A target change in volume per atom among bismuth-doped crystals

The task is to find, among 13 bismuth-doped crystals, a crystal with a change in volume per atom of 3.060 %, to within 0.100 %. Each candidate is calculated separately with PBEsol in the unnamed code.

For each candidate the distance to the site's neighbours is already known from previous calculations, as shown below.

| candidate | crystal structure | defect | mean distance to neighbours (Å) |
|---|---|---|---|
| V | bcc | Bi-doped, cell of 32 atoms | 2.733 |
| Ti3MoCN3 | Amm2 | Bi-doped, cell of 32 atoms | 2.288 |
| TaGe2 | P6_222 | Bi-doped, cell of 27 atoms | 2.886 |
| LaScO3 | Pnma | Bi-doped, cell of 40 atoms | 2.626 |
| MnHg2S3 | I-4m2 | Bi-doped, cell of 24 atoms | 2.706 |
| GeNi2O4 | spinel | Bi-doped, cell of 28 atoms | 2.298 |
| Mg3Zn2O5 | R-3m | Bi-doped, cell of 70 atoms | 2.316 |
| ZnS | P6_3mc | Bi-doped, cell of 32 atoms | 2.584 |
| CuAuSn2 | P-6m2 | Bi-doped, cell of 32 atoms | 2.917 |
| Cu2SiS3 | Cc | Bi-doped, cell of 36 atoms | 2.636 |
| IrSnSe | P2_1/c | Bi-doped, cell of 36 atoms | 2.728 |
| SiO2 | I-42d | Bi-doped, cell of 48 atoms | 2.099 |
| Si2GeO6 | C2 | Bi-doped, cell of 36 atoms | 2.088 |

Earlier results for bismuth-doped crystals suggest a rule. Those with a larger distance to the site's neighbours mostly show a smaller change in volume per atom, and this steers the choice.

1. We start with Bi-doped IrSnSe and obtain a change in volume per atom of 0.727 %.
2. We need a higher value and therefore a smaller distance to the site's neighbours. The next candidate, Bi-doped GeNi2O4 (2.298 Å), yields 6.577 %.
3. The last two results, joined by a straight line, point to a distance to the site's neighbours near 2.557 Å. Running Bi-doped ZnS, whose distance to the site's neighbours of 2.584 Å is the nearest among those left, gives 2.990 %.

This is the crystal the search was looking for.